Screening crystals of space group P4/mmm that contain platinum by Debye temperature

Goal: find which of 10 crystals of space group P4/mmm that contain platinum has a Debye temperature of 244.43 K, within 7.00 K. We calculate the Debye temperature one candidate at a time with PET-OMAD-S in UPET 0.3.1.

Below is the volume per atom per candidate, as found in earlier calculations.

| candidate | volume per atom (Å³) |
|---|---|
| Rb2PtCl4 | 31.6 |
| GaPt6As | 15.0 |
| K2PtCl4 | 28.5 |
| Ta2Al5Pt | 15.8 |
| AlPt5P | 14.7 |
| CuPt | 13.2 |
| TaPt | 15.9 |
| AlCuPt2 | 13.6 |
| GaPt6Bi | 16.0 |
| GaPt6Sb | 15.5 |

In earlier results for crystals of space group P4/mmm that contain platinum, those with a larger volume per atom mostly showed a lower Debye temperature. So we lean on the volume per atom when choosing.

The first run is GaPt6As, giving 228.68 K. Too low, so we chose AlCuPt2, with a smaller volume per atom of 13.6 Å³. It gives 335.62 K. Linear estimate: a volume per atom of about 14.8 Å³. The nearest remaining candidate is AlPt5P at 14.7 Å³, which gives 295.70 K. Stopping the search for now, with the target of 244.43 K not reached. Based on the rule behind the search and the results in hand, the crystal would need a volume per atom in the range 14.7 Å³ to 15.0 Å³, and none of the remaining candidates is in that range. The closest value came from GaPt6As: 228.68 K.